Among 12 crystals that contain gallium, which reaches a band gap of 1.111 eV to within 0.090 eV? Calculations with VASP at the HSE06 level, one crystal at a time, decide it. Structures were relaxed beforehand with r2SCAN.

Known values of the mean atomic mass for the candidates:

```
candidate      structure  mean atomic mass (u)
GaInSe2             I222                  85.6
Al2GaInB2Sb6          C2                  82.6
AlGa2In2As5          R3m                  77.1
GaInAs2             Aem2                  83.6
GaCuSiSnO6            R3                  37.6
Ga5As3N2            Imm2                  60.1
GaIn5Sb6            P3m1                 114.5
AlGaCu2S4          I-42m                  44.0
AlGaBiAs      I2_12_12_1                  95.2
AlGa5As2P4            Cm                  54.1
AlGaIn8As10           Cm                  88.2
Al3GaIn2As6         P3m1                  69.2
```

The choice is guided by earlier results for crystals that contain gallium: where the mean atomic mass is higher, the band gap is mostly smaller.

We start with AlGaIn8As10, which gives 0.647 eV.

Below the target, hence AlGa2In2As5 next, whose mean atomic mass of 77.1 u is lower. Result: 0.741 eV.

Too low. Next is Al3GaIn2As6, with the lower mean atomic mass of 69.2 u, giving 1.100 eV.

The result is within tolerance, so this is the crystal sought, and the search ends after three runs.